Mean nearest-neighbour distance among crystals of space group P2/m that contain silicon

We search 11 crystals of space group P2/m that contain silicon for a mean nearest-neighbour distance of 2.3782 Å, within 0.0300 Å, calculating one candidate at a time with r2SCAN in the unnamed code.

The mean atomic mass of each candidate is already known and is listed below.

| candidate | mean atomic mass (u) |
|---|---|
| ZrSiGe2O8 | 32.7 |
| Co2NiRuSi8 | 41.9 |
| Ti2SiGe | 49.1 |
| CoNiIrRuSi8 | 53.0 |
| Si3SnO8 | 27.6 |
| CoNi2RuSi8 | 41.8 |
| TiSi3O8 | 21.7 |
| ZrSi3O8 | 25.3 |
| Ti4Si3Ge | 43.5 |
| SiGeSn2O8 | 38.8 |
| Hf4Si3Ge | 108.9 |

The choice is guided by earlier results for crystals of space group P2/m that contain silicon, in which a higher mean atomic mass mostly coincides with a larger mean nearest-neighbour distance.

A first calculation for SiGeSn2O8 gives 1.8757 Å. This is too low, so a crystal with a higher mean atomic mass is next: CoNiIrRuSi8, with a mean atomic mass of 53.0 u. It gives 2.3294 Å. The value is too low, so we turn to Hf4Si3Ge, whose mean atomic mass is higher at 108.9 u. Its result is 2.6951 Å. After three runs, the search was closed without finding the sought crystal. The results indicate that a match requires mean atomic mass from 53.0 u to 108.9 u. None of the candidates not yet computed lies within these bounds. The best result was 2.3294 Å, obtained for CoNiIrRuSi8.